Question: at which biaxial strain in the (001) plane does the volume per atom of SrHf7 (Pmm2) reach 24.461 Å³, within 0.040 Å³? The answer is obtained from PBE calculations in CP2K 2026.2. Calculations are available only at 0, +0.75, +1.5 and +2.25 %.

Starting at 0 %, the value obtained is 24.213 Å³. The result is too low. The next setting, +0.75 %, was taken on the side indicated by the fact that stretching a crystal usually gives it more volume. It gave 24.452 Å³. This is within the tolerance of the target, and the search ends.